For Na4MgAu (I422), the biaxial strain in the (110) plane is changed until the density is 2.91 g/cm³, within 0.01 g/cm³. All runs are done with PBE in CP2K. Only the values -1.5, 0, +1.5 and +3 % can be sampled in the calculations.

The search begins at +3 %, which gives 2.85 g/cm³. The value so far is too low. We know that stretching a crystal usually lowers its density. The next run therefore used +1.5 %. It gave 2.91 g/cm³. The value is within the tolerance. No further runs are needed. The search took two runs.